Using rev-vdW-DF2 in VASP, we search for the pressure at which the band gap of BaSe (rock salt) equals 1.620 eV to within 0.010 eV. Here the choice is limited: a run can be performed at 0, 2, 4 and 8 GPa, and at no other setting.

Starting at 0 GPa, we obtain 1.908 eV. A value that is too high at an end of the range tells us which way to go, since settings exist on one side only. The next step is 4 GPa, and this run gives 1.755 eV. If we draw a straight line through the last two results, it meets the target at roughly 7.5 GPa. We therefore run at 8 GPa, the closest setting available, and obtain 1.617 eV. This meets the target of 1.620 eV within the tolerance, which brings the search to an end.